Task: among 14 crystals that contain niobium, find one with a density of 5.742 g/cm³, within 0.200 g/cm³. I compute one candidate at a time, using MACE-MPA-0 in MACE 0.3.16. The table gives the known mean atomic mass of every candidate.

| candidate | mean atomic mass (u) |
|---|---|
| NbS (NiAs type) | 62.5 |
| HfTa2NbGa2Co6 (P3m1) | 93.9 |
| ZrHf3Nb2N6 (P-3m1) | 74.7 |
| Sr2ZrNbO6 (Fm-3m) | 45.5 |
| Hf2TiNb3N6 (P3m1) | 64.0 |
| TaNbRu2 (Pmmm) | 119.0 |
| HfTi2NbO8 (Pm) | 41.3 |
| TaNb2AlCN3 (Pmm2) | 56.0 |
| SrLi2Nb2O7 (I4/mmm) | 33.3 |
| HfNb5CN5 (P3m1) | 60.4 |
| ZrNb2SnO8 (I-42m) | 43.6 |
| NbIr2RuO8 (Imm2) | 58.9 |
| TiNb2MoC2 (Cm) | 58.9 |
| TiNbN2 (P3m1) | 42.2 |

For crystals that contain niobium, I know from earlier results that the density is mostly higher when the mean atomic mass is higher. I pick candidates accordingly.

TiNb2MoC2 comes first. It gives 7.371 g/cm³. That is above the target. Next is ZrNb2SnO8, with a lower mean atomic mass of 43.6 u. Result: 6.326 g/cm³. Linear estimate: the target lies near a mean atomic mass of 35.0 u. The closest remaining candidate is SrLi2Nb2O7 (33.3 u), which gives 4.440 g/cm³. The last two results, joined by a straight line, point to a mean atomic mass of about 40.4 u. I pick HfTi2NbO8, at 41.3 u, and get 5.856 g/cm³. This is the crystal I was looking for.